In this search, the setting that changes is the share of Sb replaced by As, and the goal is a volume per atom of 30.0 Å³ for AlIn4Sb5 (I-4), within 0.3 Å³. All runs use PET-OMat-S in UPET 0.3.1. It helps to keep in mind that the calculations cover just 0, 20, 60, 80 and 100 %, and nothing beyond these settings.

A first calculation at 60 % yields 30.9 Å³. Since the result lies above the target and one run says nothing about the trend, a second run follows at 20 %. The result is 33.6 Å³.

If the result changed in a straight line, the target would lie at about 73 %. The run at 80 %, the nearest available setting, gives 29.5 Å³. Two adjacent settings, 60 % and 80 %, produce results on opposite sides of 30.0 Å³, but both are too far from it to count. The search therefore finds no suitable setting. The closest result belongs to 80 %, at 29.5 Å³, and linear interpolation between the two puts the target near 73 %.